Among crystals that contain carbon: finding a crystal with a given effective hole mass

The task was to find a crystal with an effective hole mass of 2.547 mₑ, within 0.090 mₑ, among 10 crystals that contain carbon. Calculations used PBEsol in Quantum ESPRESSO, one crystal after another. The crystal structures had been relaxed with PBE before these calculations.

Each candidate had a band gap from previous calculations. These values are listed below.

| candidate | structure | band gap (eV) |
|---|---|---|
| Li3LaSeC | P3m1 | 1.61 |
| Si2SnC3 | P3m1 | 0.68 |
| Na2LiC3N3O3 | Cm | 4.45 |
| NaCNO | R3m | 4.37 |
| SiSnC2 | P3m1 | 1.17 |
| CaCN2 | R-3m | 3.44 |
| TiSiC2 | P3m1 | 1.07 |
| TiSiC2 | R3m | 1.22 |
| MgCO3 | R-3c | 4.92 |
| CdCO3 | R-3c | 2.47 |

The choice followed earlier results for crystals that contain carbon. In these, the effective hole mass was mostly larger where the band gap was larger. We started with SiSnC2. It gave 0.456 mₑ. Too low. The next candidate needed a larger band gap. Na2LiC3N3O3 had 4.45 eV and gave 2.525 mₑ. The crystal matched the target. We stopped here.